# Which of the films with (110) faces has the wanted ionisation energy

The task is to find, among 9 films with (110) faces, one whose ionisation energy is 4.65 eV to within 0.10 eV. Each candidate is calculated separately with LDA in GPAW. The geometry of each crystal was taken from a previous relaxation with r2SCAN. For each candidate the band gap is already known from earlier calculations:

| candidate | crystal structure | film | band gap (eV) |
|---|---|---|---|
| NbBiO4(110) | Cmc2_1 | 7.6 Å | 2.22 |
| Pb2TeSe(110) | P4mm | 12.7 Å | 0.74 |
| K2SiF6(110) | Fm-3m | 11.4 Å | 6.64 |
| InSb(110) | zinc blende | 7.0 Å | 0.26 |
| SnSeS(110) | Imma | 8.0 Å | 0.57 |
| RbBr(110) | rock salt | 7.4 Å | 3.36 |
| Cs2PtH3F3(110) | Fmm2 | 12.4 Å | 2.26 |
| GaSb(110) | zinc blende | 13.0 Å | 0.36 |
| SiO2(110) | I-42d | 10.6 Å | 3.71 |

Earlier results for films with (110) faces show that those with a larger band gap mostly have a higher ionisation energy. This guides the choice.

The search starts with K2SiF6(110), which gives 8.38 eV.

The result is above the target. We therefore turn to a crystal with a smaller band gap, namely Pb2TeSe(110) (0.74 eV), and obtain 4.83 eV.

The linear estimate from the last two results is a band gap of about 0.44 eV. Of the crystals left, GaSb(110), at 0.36 eV, is nearest, and it gives 4.70 eV.

No further crystals need to be checked, since this one is within the tolerance of the target.